### Finding the biaxial strain in the (0001) plane at which HfTiTaN3 (P-3m1) reaches a set mean nearest-neighbour distance

We look for the biaxial strain in the (0001) plane that brings the mean nearest-neighbour distance of HfTiTaN3 (P-3m1) to 2.1868 Å, within 0.0007 Å, calculating each setting with CHGNet 0.3.0 in the chgnet package. The settings available for the runs are -1.5, -0.75, 0, +0.75 and +1.5 %, and no others.

The first run, at 0 %, gives 2.1903 Å. Because stretching a crystal usually moves its atoms apart and the current value is too high, the next setting to try is -0.75 %. This yields 2.1870 Å. The result matches the target within the tolerance, so we stop here.